Here the aim is to find, among 9 crystals that contain aluminium, one with a shear modulus of 23.1 GPa, within 2.0 GPa. The calculations use SevenNet-l3i5 in SevenNet 0.13.0 and cover one candidate at a time.

For each candidate, the mean nearest-neighbour distance is already known from earlier calculations. The following table gives these values.

| candidate | structure | mean nearest-neighbour distance (Å) |
|---|---|---|
| Al2GaB3N6 | P3m1 | 1.673 |
| Al2GaInSb2As2 | C2 | 2.583 |
| MnAlGaFeF10 | Cm | 1.879 |
| Ti2Al8NiCu | P4/mmm | 2.568 |
| Al3As2P | Cmc2_1 | 2.411 |
| Al2In2Sb3As | Pmm2 | 2.667 |
| AlGa3Cu4O8 | P-3m1 | 1.901 |
| Al6CoRu3 | P3m1 | 2.495 |
| Sc4AlGa3In2N10 | Cm | 2.192 |

For crystals that contain aluminium, a larger mean nearest-neighbour distance mostly goes with a lower shear modulus. The search uses this as a guide.

The first calculation is for Sc4AlGa3In2N10. Its shear modulus is 80.7 GPa. The value is too high. So the search moves to a larger mean nearest-neighbour distance. The next candidate is Al2GaInSb2As2 (2.583 Å), which gives 22.3 GPa. That matches the target. No further crystal needs to be checked.